To find a formation energy of -1.1872 eV/atom, within 0.1000 eV/atom, among 11 crystals that contain tantalum, I ran RPA@r2SCAN calculations in VASP 6.6.1 for one candidate after another. Before these calculations, the structures were relaxed with a different method, r2SCAN.

Below, the candidates are listed with their mean atomic mass, known in advance.

| candidate | mean atomic mass (u) |
|---|---|
| TaAu (P4/mmm) | 189 |
| TaCo2Cu (P4/mmm) | 91 |
| TaNb2N3 (R32) | 68 |
| Ta2SiGe3 (C2) | 101 |
| TiTa3C4 (Pm-3m) | 80 |
| TaIr (P4/mmm) | 187 |
| Li2TaNbO6 (R3) | 38 |
| TaW2B6 (R-3m) | 68 |
| Mg2TaAlO6 (Fm-3m) | 35 |
| KTaO3 (cubic perovskite) | 54 |
| TaAu (P4/nmm) | 189 |

The choice of the next candidate is guided by earlier results for crystals that contain tantalum, in which a higher mean atomic mass mostly coincided with a higher formation energy.

The first candidate is TaCo2Cu, with a calculated formation energy of -0.0574 eV/atom. That is too high, so the next candidate should have a lower mean atomic mass: Mg2TaAlO6, at 35 u. It gave -2.7299 eV/atom. The value is too low. Moving to a higher mean atomic mass, the next candidate was TiTa3C4, with 80 u, and it gave -0.8132 eV/atom. Since the result is above the target, I chose a crystal with a lower mean atomic mass, namely KTaO3 (54 u), which gave -2.8785 eV/atom. That is too low, so the next candidate should have a higher mean atomic mass: TaNb2N3, at 68 u. It gave -1.2397 eV/atom. This crystal is therefore the one that was sought.